The question here is at which share of Te replaced by S the volume per atom of AlTe (rock salt) reaches 18.9 Å³, within 0.4 Å³. We answer it with PBEsol calculations in VASP. Runs can be done at 0, 25, 50, 75 and 100 %, but not at any setting in between or beyond.

We start at 100 % and get 16.9 Å³.

Starting at one end of the range gave a value below what we want. From here the search can only go one way, so we try 75 %. The result is 19.1 Å³. This lies within the tolerance, and we stop here after two runs.